# LaScSi2O7 (C2): pressure for a specified mean nearest-neighbour distance

The pressure that brings the mean nearest-neighbour distance of LaScSi2O7 (C2) to 1.7209 Å ± 0.0010 Å is sought, using PBEsol in GPAW. The available settings are limited to 0, 4, 8, 12 and 16 GPa. No other values can be run.

A first calculation at 0 GPa yields 1.7442 Å.

The value is too high. Since pressure usually brings the atoms closer together, the next run uses 4 GPa, which gives 1.7342 Å.

A linear estimate from the last two runs puts the target at about 9.3 GPa. The run at 8 GPa, the closest setting, gives 1.7263 Å.

The last two runs, joined by a straight line, meet the target at roughly 10.7 GPa. The next run is at 12 GPa: 1.7208 Å.

With this result inside the tolerance, the search ends. It took four runs.